Minimum direct gap of KLaSn2O6 (P4/mmm) and the strain along [001] under uniaxial stress required for a given value

The task is to find the strain along [001] under uniaxial stress at which KLaSn2O6 (P4/mmm) has a minimum direct gap of 3.572 eV, to within 0.030 eV. The answer is sought through HSE06@PBE calculations in GPAW. The crystal structures had previously been relaxed with PBEsol. Runs can be performed only at -3, -1.5, 0, +1.5 and +3 %.

The search begins at 0 %, which gives 3.707 eV. The value exceeds the target. As one run does not reveal the direction, +3 % is tried next, giving 3.430 eV. Linear estimation from the last two runs suggests +1.5 %. Taking the nearest available setting, +1.5 %, one obtains 3.567 eV. That result lies within the tolerance, and the search is complete.